Finding the biaxial strain in the (0001) plane that sets the in-plane stress of Li2ZrN2 (P-3m1)

This search looks for the biaxial strain in the (0001) plane at which the in-plane stress of Li2ZrN2 (P-3m1) comes to 3.0 GPa, within 0.6 GPa. Each run uses PBEsol in Quantum ESPRESSO 7.5. Only the values -1.6, -0.8, +0.8 and +1.6 % can be sampled in the calculations.

At -0.8 %, the first run gives -3.3 GPa. The value so far is too low. We know that more stretching needs more tensile stress. The next run therefore used +0.8 %. It gave 3.1 GPa.

This result lies close enough to the target of 3.0 GPa. The search stops after two runs. Interpolation between the runs gives about +0.775 % for a value of exactly 3.0 GPa.